Reaching a set mean nearest-neighbour distance in TiVO4 (single layer) by adjusting the biaxial strain in its plane

Which biaxial strain in its plane brings the mean nearest-neighbour distance of TiVO4 (single layer) to 1.9273 Å, give or take 0.0008 Å? The answer comes from PBEsol calculations in Quantum ESPRESSO. At present, the runs are limited to -0.8, 0, +0.8 and +1.6 %.

A first calculation at 0 % yields 1.9329 Å. It is known that stretching a crystal usually moves its atoms apart. With the current value too high, the next setting is −0.8 %, and it gives 1.9274 Å. That result is close enough to 1.9273 Å, and the search stops after two runs.